For CaZnSn2O4 (I4mm), the goal is a band gap of 1.57 eV, with a tolerance of 0.01 eV. The setting to vary is the biaxial strain in the (001) plane, and each run is a vdW-DF-C09 calculation in SIESTA. Before these calculations, the crystal structures were relaxed with PBE+D3(BJ). The available runs cover -2, -1, 0, +1 and +2 % and nothing in between.

The search opens at +1 %, where the result is 1.46 eV. The result lies below the target, and one run cannot tell whether to raise or lower the setting. A second run at 0 % probes this and gives 1.49 eV. Drawing a straight line through the last two points puts the target near -2.7 %. The closest setting we can use is -2 %, and it yields 1.57 eV. With the target reached within the tolerance, no further runs are needed. In total the search took three runs.